### Finding the biaxial strain in the (111) plane that gives AlAs (zinc blende) the wanted density

We want to know at what biaxial strain in the (111) plane the density of AlAs (zinc blende) comes to 3.76 g/cm³, give or take 0.01 g/cm³. To find out, we run PBEsol in the unnamed code. The settings we are able to run are -2, -1, 0, +1 and +2 %, and no others.

The first setting is 0 %, which gives 3.70 g/cm³. The result so far is too low. Since stretching a crystal usually lowers its density, the next run uses -2 %, which gives 3.81 g/cm³. Drawing a straight line through the last two results, the target lies near -1.1 %. The nearest available setting, -1 %, gives 3.76 g/cm³. That is close enough to 3.76 g/cm³, and the search ends after three runs.